# Finding the pressure that gives LaFeAsO (P4/nmm) a chosen lattice parameter c

What pressure gives LaFeAsO (P4/nmm) a lattice parameter c of 8.27 Å, within 0.03 Å? r2SCAN calculations in VASP provide the answer. The choice is limited to 0, 4, 8, 12 and 16 GPa, since runs are possible only there.

Starting at 0 GPa, the value is 8.63 Å.

8 GPa comes next and gives 8.28 Å. It was chosen because the value so far is too high and pressure usually shortens the lattice parameters. This is within the tolerance, so the search ends after two runs.